### Screening of crystals that contain silver for a target elastic constant C13

Among 12 crystals that contain silver, we seek a crystal whose elastic constant C13 equals 48.39 GPa to within 2.00 GPa. Candidates are calculated one after the other with SevenNet-0, using SevenNet 0.13.0. The following table lists the candidates together with their volume per atom, taken from earlier calculations.

| candidate | volume per atom (Å³) |
|---|---|
| ScAlAg2O4 (P-3m1) | 12.81 |
| YAgSeO (R3m) | 18.55 |
| In2Ni3Ag (I4mm) | 16.32 |
| TiAl2Ag (P4/mmm) | 16.60 |
| Al4Ni3Ag (R-3m) | 13.88 |
| Cu3AgO2 (R-3m) | 14.04 |
| LiTaNbAgO6 (R3) | 12.04 |
| CaAgP (P-62m) | 20.27 |
| Ag2HgGeSe4 (I-42m) | 27.72 |
| YAgSO (R3m) | 17.58 |
| CoCu6Ag (P4/mmm) | 12.55 |
| AgAuPd2Sn2 (P-3m1) | 18.71 |

The selection relies on a trend found earlier for crystals that contain silver: a larger volume per atom mostly accompanies a lower elastic constant C13.

The first candidate is Ag2HgGeSe4, whose elastic constant C13 comes out as 40.80 GPa.

Being below the target, the result points to a crystal with a smaller volume per atom. For CaAgP, with 20.27 Å³, the calculation gives 49.48 GPa.

This is the crystal that was looked for, and the search stops here.